For FeNiB2 (Amm2), the strain along [010] under uniaxial stress is varied until the calculated volume per atom equals 7.53 Å³ within 0.01 Å³. All runs use LDA in VASP 6.6.1. Only the following settings can be evaluated: -2.4, -1.2, 0, +1.2 and +2.4 %.

An initial run is made at 0 % and gives 7.56 Å³. The value so far is too high. Since stretching a crystal usually gives it more volume, the next run uses −2.4 %, which gives 7.51 Å³. A straight line through the last two runs reaches the target at about −1.4 %. The nearest available setting is −1.2 %, which gives 7.53 Å³. This meets the tolerance, and the search is complete after three runs.